## Searching among crystals that contain fluorine for a wanted minimum direct gap

Which of 12 crystals that contain fluorine has a minimum direct gap of 6.222 eV, within 0.200 eV? To find out, the minimum direct gap is calculated for one candidate at a time with HSE06@PBE in GPAW 26.7.0. It should be kept in mind that the geometries come from a prior relaxation with PBE. The mean atomic mass is already known for every candidate, and the table below lists it.

<table>
<tr><th>candidate</th><th>mean atomic mass (u)</th></tr>
<tr><td>KCdF3 (cubic perovskite)</td><td>41.70</td></tr>
<tr><td>BaGeF6 (R-3m)</td><td>40.49</td></tr>
<tr><td>CaHgI2F2 (R-3m)</td><td>88.74</td></tr>
<tr><td>RbKCd2F6 (Fm-3m)</td><td>46.34</td></tr>
<tr><td>SrF2 (rutile)</td><td>41.87</td></tr>
<tr><td>KCaF3 (cubic perovskite)</td><td>27.23</td></tr>
<tr><td>Ca3PbF8 (Cmmm)</td><td>39.95</td></tr>
<tr><td>MgF2 (Imma)</td><td>20.77</td></tr>
<tr><td>MgPb2F6 (P-3m1)</td><td>61.41</td></tr>
<tr><td>KAuF4 (I4/mcm)</td><td>52.01</td></tr>
<tr><td>AgHF2 (R-3m)</td><td>36.72</td></tr>
<tr><td>CaLiF3 (Cmcm)</td><td>20.80</td></tr>
</table>

The choice of candidates is guided by what earlier results show for crystals that contain fluorine, namely that those with a higher mean atomic mass mostly have a smaller minimum direct gap. Our first calculation is for Ca3PbF8, and it returns a minimum direct gap of 6.454 eV. Because the last value is too high, the next candidate should have a higher mean atomic mass. SrF2, at 41.87 u, is chosen and yields 8.383 eV. With SrF2, the value moved away from the target rather than toward it. This shows that the mean atomic mass is not the only factor, and the search goes on. Being above the target, the result points toward a higher mean atomic mass, so we calculate MgPb2F6 (61.41 u) and find 6.150 eV. This is within the tolerance around the target of 6.222 eV, so the crystal sought has been found.